### Setting the volume per atom of Si2GeSnC2 (Cm) by variation of biaxial strain in the (100) plane

A search was made for the biaxial strain in the (100) plane that brought the volume per atom of Si2GeSnC2 (Cm) to 15.781 Å³, within 0.040 Å³, using calculations with PET-OMat-S in UPET. Runs were possible only at the following settings: -1.5, -0.75, 0, +0.75 and +1.5 %.

The initial setting was 0 %, for which 15.393 Å³ was obtained. The current value was too low, and because stretching a crystal usually gives it more volume, the search turned to the side this implied. At +0.75 % the result was 15.576 Å³. The last two results, joined by a straight line, pointed to roughly +1.59 %. Since +1.5 % was the nearest available setting, the run was made there, giving 15.762 Å³. The value was within the tolerance, so the search concluded after three runs.